Finding the right biaxial strain in the (0001) plane for a chosen density in Co3Ni4Cu3 (P3m1)

At which biaxial strain in the (0001) plane does the density of Co3Ni4Cu3 (P3m1) reach 8.85 g/cm³, give or take 0.03 g/cm³? Calculations with EAM in LAMMPS can answer that. The possible settings are -2, -1, 0, +1 and +2 %. Runs at other values are not an option.

A first calculation at -1 % yields 8.96 g/cm³.

With the current value too high, we can use a simple physical fact. Stretching a crystal usually lowers its density. Following this, the search moves to +1 % and obtains 8.71 g/cm³.

On a straight line through the last two points, the target sits at about -0.1 %. The closest setting available is 0 %, with a result of 8.83 g/cm³.

This is close enough to the target of 8.85 g/cm³, and the search stops.